Calculations with PBE in VASP 6.6.1 were used to locate the pressure at which the mean nearest-neighbour distance of Li7AuO4 (R-3m) came to 1.790 Å, within 0.006 Å. Only the settings 0, 4, 8 and 16 GPa were available for the calculations.

We started at 0 GPa and obtained 1.830 Å. The next step followed from the fact that pressure usually brings the atoms closer together. Given that the value so far was too high, 8 GPa was evaluated and produced 1.760 Å. A linear estimate from the last two runs placed the target near 4.6 GPa. The run at 4 GPa, the closest available setting, yielded 1.791 Å. This value fell within the tolerance, so the search was concluded after three runs.